At what strain along [0001] under uniaxial stress does Al8BC5 (R-3m) reach a uniaxial stress of 2.0 GPa, within 0.4 GPa? Calculations with PBEsol in VASP can answer that, as follows. The set of settings is fixed at -1.6, -0.8, +0.8 and +1.6 %, and runs outside that set are not possible.

The first run, at +1.6 %, gives 4.4 GPa.

So far the result is too high, and because more stretching needs more tensile stress, the search moves to +0.8 %. That run gives 2.2 GPa.

That counts as a match for the target, and the search is finished after two runs.